The task is to find which of 9 films with (11-20) faces has an ionisation energy of 5.4 eV, within 0.1 eV. The ionisation energy is calculated for one candidate at a time, with PBEsol in GPAW 26.7.0. The structures used here come from an earlier relaxation with PBE. Previous calculations provide the band gap of all candidates. The table below lists them.

```
candidate,crystal structure,film,band gap (eV)
Pb3TeSeS(11-20),P3m1,8.9 Å,1.1
SiPbC2(11-20),R3m,6.8 Å,0.2
Ga2AsP(11-20),P3m1,5.9 Å,0.9
Ga2PN(11-20),R3m,5.3 Å,0.6
NaBiF4(11-20),R-3m,4.1 Å,4.3
GeTe(11-20),R3m,12.7 Å,0.7
MgSnN2(11-20),P3m1,8.6 Å,0.2
MgBeO2(11-20),P3m1,7.6 Å,3.4
CdTe(11-20),wurtzite,4.7 Å,2.2
```

Among films with (11-20) faces, a larger band gap mostly goes with a higher ionisation energy. The search uses this to pick candidates.

The first candidate is SiPbC2(11-20). Its ionisation energy comes out as 3.8 eV. Too low a value calls for a larger band gap. The next candidate is MgBeO2(11-20), at 3.4 eV. The result is 5.4 eV. The result matches the target of 5.4 eV within the tolerance. The search ends with this crystal.